In this example we had 10 crystals that contain zirconium and wanted to find one with a Debye temperature of 663 K, within 10 K. We calculated the Debye temperature with PBEsol in the unnamed code, one candidate at a time. The table below lists the mean atomic mass of each candidate, which was already known before the search.

\begin{tabular}{lrr}
\hline
candidate & structure & mean atomic mass (u) \\
\hline
ZrNbRuC & P-6m2 & 74.3 \\
ZrHfO4 & P2\_1/m & 55.6 \\
Zr3Al3Cu2Pt & P-62m & 75.2 \\
ZrMo3N4 & P-3m1 & 54.4 \\
ZrN & NiAs type & 52.6 \\
La3ZrO & Pm-3m & 104.8 \\
ZrNbN & P3m1 & 66.0 \\
Zr2HfNbN4 & I-4m2 & 63.7 \\
ZrHfTiN3 & I4mm & 59.9 \\
ZrHf2TaN4 & I-4m2 & 85.6 \\
\hline
\end{tabular}

Our choice was guided by earlier results for crystals that contain zirconium. In those, a higher mean atomic mass had mostly come with a lower Debye temperature. The search started with La3ZrO. The calculation gave 246 K. The result was below the target. We therefore picked ZrHfO4, with a lower mean atomic mass of 55.6 u, and got 441 K. Too low. We moved to a crystal with a lower mean atomic mass and chose ZrN, at 52.6 u. Its result was 669 K. That was close enough, and we had found the crystal we were after.